# Screening crystals that contain boron by band gap

There are 8 crystals that contain boron to choose from, and the goal is a band gap of 3.3 eV within 0.1 eV. Candidates are calculated in turn with HSE03 in VASP 6.6.1. The crystal structures were relaxed with PBE beforehand, and these calculations use those geometries.

Here is the mean atomic mass for all candidates, which was known beforehand.

| candidate | mean atomic mass (u) |
|---|---|
| BSb (zinc blende) | 66.28 |
| NaLiB2O4 (I-4) | 14.44 |
| Al3GaB2P6 (Cm) | 29.84 |
| ScBN2 (P3m1) | 20.95 |
| AlB3Sb2P2 (Amm2) | 45.61 |
| Al3GaB2AsP5 (Cm) | 33.51 |
| Al2GaBP4 (Pm) | 32.30 |
| Al3GaB2As6 (Cm) | 51.82 |

The choice follows a trend seen in earlier results for crystals that contain boron: those with a higher mean atomic mass mostly have a smaller band gap.

I started with Al3GaB2P6 and got a band gap of 1.2 eV. That is too low, so the next pick has a lower mean atomic mass: NaLiB2O4, with 14.44 u. It gives 8.4 eV. A straight line through the last two results puts the target at a mean atomic mass of about 25.35 u. Of the remaining candidates, ScBN2 comes closest with 20.95 u, and it gives 3.0 eV. No hit this time. The computed values point to a mean atomic mass between 14.44 u and 20.95 u for the crystal we are after, and no remaining candidate sits in that range. ScBN2 came closest with 3.0 eV.